**Dependence of the density of HfTi3O8 (Cmmm) on strain along [010] under uniaxial stress**

At what strain along [010] under uniaxial stress does the density of HfTi3O8 (Cmmm) reach 5.65 g/cm³ within 0.01 g/cm³? Runs with PBE in CP2K 2026.2 settle this. Calculations are available only at -1.5, -0.75, 0, +0.75 and +1.5 %, so the answer must be chosen from these settings.

At 0 %, the starting point, the result is 5.58 g/cm³. Because stretching a crystal usually lowers its density, a value that is too low calls for a move to -0.75 %. That setting gives 5.62 g/cm³. A linear estimate places the target at about -1.31 %. At -1.5 %, the nearest available setting, the result is 5.65 g/cm³. The result is within the tolerance, which ends the search after three runs.